Question: at which biaxial strain in its plane does the mean nearest-neighbour distance of GeTeSe (single layer) reach 2.6232 Å, within 0.0009 Å? Calculations with MS2 in GPAW answer it. The calculations can be done at -1, -0.5, 0, +0.5 and +1 % and at no other setting.

At +0.5 %, the first run gives 2.6360 Å. Because stretching a crystal usually moves its atoms apart and the current value is too high, the next setting to try is -0.5 %. This yields 2.6272 Å. From the last two runs, a straight line puts the target at about -0.95 %. At -1 % the value is 2.6237 Å. The tolerance is met. The search stops here.